Adjusting the strain along [111] under uniaxial stress to set the uniaxial stress of Si3SnC4 (P-43m)

Using PBEsol in VASP 6.6.1, we look for the strain along [111] under uniaxial stress that gives Si3SnC4 (P-43m) a uniaxial stress of 4.42 GPa, within 0.40 GPa. Only a discrete set of settings can be examined here, namely -1, -0.5, +0.5 and +1 %.

We begin at -1 % and obtain -4.37 GPa. It helps here to recall that more stretching needs more tensile stress. The value obtained so far is too low, so the next run uses +0.5 %, on the side this indicates, and yields 2.14 GPa. By a linear estimate from the two latest runs the target lies at about +1.03 %, so the next run is made at +1 %, the nearest setting available. It gives 4.25 GPa. The run at +1 %, giving 4.25 GPa, meets the target of 4.42 GPa. In all, three runs were needed.